The task: among 11 crystals of two elements, find one whose volume per atom is 8.4 Å³, within 0.4 Å³. We run RPBE+D3(BJ) in VASP for one crystal at a time. The table below gives the known mean atomic mass of each candidate.

```
candidate,mean atomic mass (u)
Ta2N (CdI2 type),125.30
ZnS (wurtzite),48.72
Hf2N (P-6m2),123.66
TiC (rock salt),29.94
SiC (wurtzite),20.05
GaP (zinc blende),50.35
CdO (rock salt),64.20
WGe (rock salt),128.24
Al2O3 (R-3),20.39
InAs (wurtzite),94.87
Cu2O (Pn-3m),47.70
```

We can lean on earlier results for crystals of two elements. In those, crystals with a higher mean atomic mass mostly had a larger volume per atom. The choice follows this trend. First up is WGe, with a volume per atom of 14.6 Å³. The result is too high. We move to a lower mean atomic mass and take CdO (64.20 u). It gives 12.2 Å³. Too high. The next candidate should have a lower mean atomic mass. We choose TiC, whose mean atomic mass is 29.94 u, and get 8.9 Å³. From the last two results, a straight line points to a mean atomic mass of roughly 24.75 u. We take Al2O3, with 20.39 u, as the closest. It gives 8.6 Å³. It meets the target within the tolerance. We have found our crystal.